The question is which thickness of a film with (001) faces brings the minimum direct gap of Li2TiF6 (P4_2/mnm) to 5.369 eV, within 0.010 eV. It is answered by r2SCAN calculations carried out with VASP 6.6.1. Runs are available at 4.5, 9.1, 13.6 and 18.1 Å and at no intermediate or further settings.

At 13.6 Å, the first calculation gives 5.183 eV.

The value is below the target, and the direction of change is not yet known, so a second run is done at 18.1 Å, giving 5.162 eV.

Going the other way, to 9.1 Å, gives 5.261 eV, because the previous step moved away from the target.

Since the value moved toward the target but did not reach it, the next run is at 4.5 Å, further in the same direction. It gives 5.373 eV.

This meets the target within the tolerance. The search stops here, with four runs made in total.